The target is a density of 4.951 g/cm³ for CoNi4Si10 (R-3m), within 0.010 g/cm³. The corresponding biaxial strain in the (0001) plane is located by a sequence of PET-OMat-S calculations in UPET 0.3.1. Within the present scheme, calculations are possible exclusively at -2.4, -1.2, 0, +1.2 and +2.4 %.

A first calculation at 0 % gives 4.833 g/cm³.

The current value is too low. It is known that stretching a crystal usually lowers its density. The search therefore moves to -1.2 %, which yields 4.892 g/cm³.

A linear estimate from the last two runs gives about -2.4 %. Since -2.4 % is the nearest available setting, it is used next, yielding 4.948 g/cm³.

With this result inside the tolerance, the search ends.

The runs described above are listed below in the order in which they were performed.

| strain (%) | density (g/cm³) |
|---|---|
| 0 | 4.833 |
| -1.2 | 4.892 |
| -2.4 | 4.948 |